Goal: the strain along [001] under uniaxial stress that brings the density of CoNi6Cu (P4/mmm) to 9.36 g/cm³, within 0.01 g/cm³. Each run is a calculation with PBEsol in Quantum ESPRESSO. The setup allows runs at -1.6, -0.8, 0, +0.8 and +1.6 %, with no settings in between or beyond these.

The run at 0 % comes out at 9.40 g/cm³. The value so far is too high. Since stretching a crystal usually lowers its density, the next run moves to +0.8 %, which gives 9.38 g/cm³. Linearly, the last two runs point to about +1.60 %. The run at +1.6 %, as close as the settings allow, gives 9.36 g/cm³. The target of 9.36 g/cm³ is now met within the tolerance, so the search ends after three runs.

The table below lists all runs described above, in the order in which they were made.

```
strain (%)  density (g/cm³)
0                      9.40
0.8                    9.38
1.6                    9.36
```